The question here is which biaxial strain in the (001) plane gives AlCo (CsCl type) a basal-plane product of resistivity and mean free path of 19.066 ×10⁻¹⁶ Ω m², within 0.200 ×10⁻¹⁶ Ω m², and we settled it with PBE calculations in VASP. The available runs are restricted to -1.6, -0.8, +0.8 and +1.6 %, and intermediate settings were not computed.

The first run, at +0.8 %, gives 16.728 ×10⁻¹⁶ Ω m². Since the value is too low and one run cannot tell which way to go, we checked −1.6 % as well and found 19.142 ×10⁻¹⁶ Ω m². The target, 19.066 ×10⁻¹⁶ Ω m², is thus reached within the tolerance after two runs, and the search ends. An interpolation between the runs puts the point of exactly 19.066 ×10⁻¹⁶ Ω m² near −1.524 %.